Which of the crystals of space group P4/mmm that contain oxygen meets the Young's modulus target

Target: a Young's modulus of 228.7 GPa, within 5.0 GPa, among 10 crystals of space group P4/mmm that contain oxygen. Calculations run one candidate at a time, with PBEsol in VASP. Known formation energy of the candidates, taken from earlier calculations:

```
candidate,formation energy (eV/atom)
Sr2SiGeO6,-2.6301
BaCa2PbO,-1.4714
BaTaAsO2,-1.8981
Ba2ZrNbO6,-3.1688
WMoO6,-2.0677
Ba3ZrHf2O9,-3.4585
RbLaSn2O6,-2.2206
Sr2ScTaO6,-3.2444
TiSnPb2O6,-1.9234
K2TaSbO6,-2.2015
```

Among crystals of space group P4/mmm that contain oxygen, a higher formation energy has mostly gone with a lower Young's modulus in earlier results, so that guides which candidate to try.

Starting with BaTaAsO2: 186.7 GPa. To raise the result, the next crystal has a lower formation energy: RbLaSn2O6, at -2.2206 eV/atom. Its calculation gives 228.0 GPa. This is the crystal sought, and the search ends.